### Protocol: setting the mean nearest-neighbour distance of MgZn3O4 (P3m1) through the biaxial strain in the (10-10) plane

For MgZn3O4 (P3m1), the biaxial strain in the (10-10) plane is to be found at which the mean nearest-neighbour distance comes to 1.967 Å ± 0.001 Å. Each setting is calculated with PBEsol in VASP 6.6.1. Calculations are available only at the following settings: -1.5, -1, -0.5 and 0 %.

A first calculation at 0 % returns 1.973 Å. Because stretching a crystal usually moves its atoms apart, a result that is too high tells us which side to search next. The protocol takes −1 % and obtains 1.967 Å. This value satisfies the tolerance, so the protocol stops at this point.